The task is to find, among 10 crystals that contain aluminium, one with a band gap of 1.05 eV ± 0.09 eV. Candidates are calculated one after another with vdW-DF-cx in SIESTA. All calculations start from structures that were relaxed earlier with r2SCAN.

The mean atomic mass of each candidate is already known and is listed below.

```
candidate,structure,mean atomic mass (u)
Al2Cl3F3,Fmmm,27
Zr2AlAgO6,Pmm2,41
YAlO3,Imma,33
LuAl2CNO,R-3m,45
Sc3AlIn2N6,Cm,40
YAl2In2N5,I-4m2,44
AlCl3,ReO3 type,33
Al3InN4,Cm,31
Al3In3P2N4,P3m1,45
YSc2AlN4,Cmme,33
```

Among crystals that contain aluminium, a higher mean atomic mass has mostly gone together with a smaller band gap in earlier results. The search uses this as a guide. The first run is for YAlO3 and gives 4.32 eV. The result lies above the target, which points to a higher mean atomic mass. The next candidate is LuAl2CNO, with 45 u, and it gives 0.20 eV. A straight line through the last two results puts the target at a mean atomic mass of about 43 u. Of the remaining candidates, YAl2In2N5 comes nearest (44 u), and it gives 0.99 eV. With this the search is complete. This crystal meets the target of 1.05 eV within the tolerance.